Goal of this workflow: a minimum direct gap of 2.358 eV (within 0.003 eV) for ZnS (zinc blende), reached by adjusting the biaxial strain in the (001) plane. Each run is a PBE calculation in FLEUR. We started from structures that had been relaxed with LDA. The settings available for a run are -2, -1, 0, +1 and +2 %, and nothing in between.

At +1 %, the first calculation comes out at 2.272 eV. This is too low. To find out which way the value moves, we make a second run at +2 % and get 2.190 eV.

Going by a straight line through the two latest results, the target should be at roughly 0.0 %. So we take 0 %, the nearest available, and obtain 2.358 eV. This is within the tolerance of the target, so the search stops here.

For reference, here are all of the runs from this section in the order they were made.

```
strain (%)  minimum direct gap (eV)
1                             2.272
2                             2.190
0                             2.358
```